# Determination of the share of As replaced by P at which Al2SbAs (Pmm2) attains a specified density

The question considered is which share of As replaced by P brings the density of Al2SbAs (Pmm2) to 3.37 g/cm³, with a tolerance of 0.02 g/cm³. It is answered by PBE calculations in SIESTA. The search is restricted to the computed settings, namely 0, 33.3, 66.7 and 100 %.

A first calculation at 66.7 % gives 3.53 g/cm³. The value is too high, and a single point does not indicate the direction of change. A second run at 0 % gives 3.84 g/cm³. The change went in the wrong direction. The search therefore turns to 100 %, which gives 3.37 g/cm³. This is within the tolerance, and the search ends here.